### Finding the biaxial strain in the (001) plane that gives CoNi3Si8 (Pmmm) a target volume per atom

Which biaxial strain in the (001) plane gives CoNi3Si8 (Pmmm) a volume per atom of 13.00 Å³, to within 0.03 Å³? Runs with r2SCAN in VASP settle the question. Only the settings -1.5, -0.75, 0, +0.75 and +1.5 % are available for runs.

A first calculation at 0 % gives 12.73 Å³. The current value is too low. From physics we know that stretching a crystal usually gives it more volume, so +0.75 % is the sensible next choice. It yields 12.86 Å³. A straight line through the last two runs reaches the target at about +1.56 %. The nearest available setting is +1.5 %, which gives 12.99 Å³. That meets the target within the tolerance. The search ends here, after three runs.